Out of 16 crystals that contain silver, we wanted the one whose bulk modulus is 115.4 GPa, give or take 3.0 GPa. Each candidate was calculated in turn with PET-OMAD-S, using UPET 0.3.1. Here is the formation energy of each candidate, taken from earlier calculations:

```
candidate            formation energy (eV/atom)
Al2CuAgS4 (I-42m)                       -0.7705
Mg4Ag4BiSb3 (P-43m)                     -0.2209
Ag3AsS4 (I-42m)                         -0.0713
In3AgAu2 (R3m)                          -0.1571
LaAg3Si2 (P6/mmm)                       -0.2016
GaAg2BSe3S (P1)                         -0.2807
InAg9AuSn (P4mm)                        -0.0386
Cs2AgBiI6 (P4/mmm)                      -0.9506
BaMgAgGe2 (I-4m2)                       -0.4546
Ag5PdSn2 (Pmm2)                         -0.1278
Li2AgSn (Heusler)                       -0.3205
CuAg4AuSn6 (R-3)                        -0.0278
Ca4Ag2PbBi (R-3m)                       -0.5613
RbAg3Cl4 (Pm-3m)                        -0.6667
Cu4Ag2AuSn (P3m1)                        0.1752
ScAgSeS (R3m)                           -1.1362
```

Earlier results for crystals that contain silver show that those with a higher formation energy mostly have a higher bulk modulus. That gives a sensible way to choose which candidate to try.

For the first run I took LaAg3Si2, and the result is 92.7 GPa.

The result is below the target. I therefore moved to a crystal with a higher formation energy, namely Cu4Ag2AuSn (0.1752 eV/atom), which gives 114.6 GPa.

That is close enough to 115.4 GPa, so the search stops with this crystal.